**Matching a target minimum direct gap within a set of crystals that contain germanium**

Among 9 crystals that contain germanium, one with a minimum direct gap of 4.933 eV ± 0.200 eV is sought. Each candidate is calculated in turn, using DD-RSH-CAM in VASP. Geometry relaxation was done separately, with r2SCAN. The table lists the mean atomic mass of each candidate, known beforehand.

```
candidate    structure  mean atomic mass (u)
Li8GeSnO8         Amm2                 20.83
Si2GeSn3N8          Cm                 42.64
CdGeO3             R-3                 46.61
TiGe3O8           Pmmm                 32.81
Ge2PN3            P2_1                 36.38
Ge3SnO8           Pmmm                 38.72
MgGeAsP     I2_12_12_1                 50.71
Al2GeSe          I-42d                 51.39
SiGe3O8           Pmmm                 31.16
```

Guide for the choice: in earlier results on crystals that contain germanium, those with a higher mean atomic mass mostly had a smaller minimum direct gap.

The first candidate is Li8GeSnO8, with a minimum direct gap of 7.129 eV. A candidate with a higher mean atomic mass should bring the value down. The next one is SiGe3O8, whose mean atomic mass is 31.16 u, and it gives 6.267 eV. The last two results, joined by a straight line, place the target near a mean atomic mass of 47.15 u. CdGeO3, with 46.61 u, is closest of those left. Result: 4.812 eV. With a target of 4.933 eV, this crystal meets the criterion, and no further crystals are needed.